Which of 15 crystals that contain gallium has a minimum direct gap of 2.809 eV, within 0.100 eV? To answer this, candidates are calculated one after another with optB88-vdW in CP2K 2026.2. The crystal structures had been relaxed with r2SCAN before these calculations.

The following table gives the known mean atomic mass of each candidate.

```
candidate	structure	mean atomic mass (u)
AlGaIn4N6	Cm	53.34
Al2GaInO6	R3	33.45
Ga3InP4	I-42m	55.99
Al5GaAs6	Cm	54.51
ScGaIn4N6	Cm	54.83
ScGaSiGeO7	P1	29.76
GaN	P4_2/mnm	41.87
AlGa4P5	R3m	46.07
AlGa4N5	R3m	37.59
AlGa5As4P2	Pmm2	61.44
Al5GaP6	Cm	32.54
Ga2InP3	P3m1	57.86
Al2GaAsP2	P3m1	43.43
GaInN2	R-3m	53.14
GaCuO2	R-3m	41.32
```

For crystals that contain gallium, earlier results show that a higher mean atomic mass mostly goes with a smaller minimum direct gap, and the choice of candidates followed this trend.

1. We start with AlGa4P5, which gives a minimum direct gap of 1.715 eV.
2. Too low, so a crystal with a lower mean atomic mass is tried: Al2GaInO6, at 33.45 u, which gives 3.446 eV.
3. A straight line through the last two results suggests a mean atomic mass near 38.09 u. Of those remaining, AlGa4N5 (37.59 u) is closest, and it gives 2.054 eV.

The target was 2.809 eV. Judging by the results and the guiding rule, this requires a mean atomic mass from 33.45 u to 37.59 u. No candidate left to try has a value in this window, so the search stops. The nearest value found was 3.446 eV, for Al2GaInO6.